The task is to identify which of 11 crystals that contain mercury reaches a maximum zone-centre phonon frequency without LO shift of 375 cm⁻¹ within 10 cm⁻¹. Calculations with HSE06 in the unnamed code treat one candidate at a time. Earlier calculations provide the volume per atom for all candidates. These values are collected below.

| candidate | structure | volume per atom (Å³) |
|---|---|---|
| HgS | rock salt | 20.89 |
| MgCd2HgSe4 | I-42m | 28.41 |
| Cd3HgO4 | Pm-3m | 13.35 |
| MgHgTe2 | I-42d | 34.52 |
| AlHg2 | I4/mmm | 21.62 |
| Mg3HgTe4 | P-43m | 34.13 |
| HgO2 | Pa-3 | 13.65 |
| AlCu5Hg2 | I4/mmm | 14.50 |
| HgTe | zinc blende | 35.35 |
| HgTe | P3_221 | 33.31 |
| HgSe | P3_221 | 29.47 |

Within crystals that contain mercury, earlier results link a larger volume per atom to a smaller value of maximum zone-centre phonon frequency without LO shift in most cases. The candidates are chosen accordingly.

The calculation for MgCd2HgSe4, taken first, yields 278 cm⁻¹. Too low a value calls for a smaller volume per atom, so AlHg2 (21.62 Å³) follows. It gives 167 cm⁻¹. Contrary to the rule of thumb, AlHg2 lies further from the target than the previous candidate. Other factors besides the volume per atom evidently matter, and the search goes on. Because the result is too low, Cd3HgO4 is calculated next. Its volume per atom of 13.35 Å³ is smaller, and it yields 379 cm⁻¹. The crystal therefore meets the requirement, and no further candidate is examined.